Using Quantum ESPRESSO with PBE, we searched for the strain along [010] under uniaxial stress that brought the volume per atom of ZrTiN (Cmmm) to 14.120 Å³, within a tolerance of 0.010 Å³. Only the settings -2, -1, 0, +1 and +2 % were available for the calculations.

We started at 0 % and obtained 14.271 Å³.
Because stretching a crystal usually gives it more volume and the last result was too high, the search proceeded to -2 %. This run gave 14.122 Å³.
This met the target of 14.120 Å³ within the tolerance, completing the search after two runs.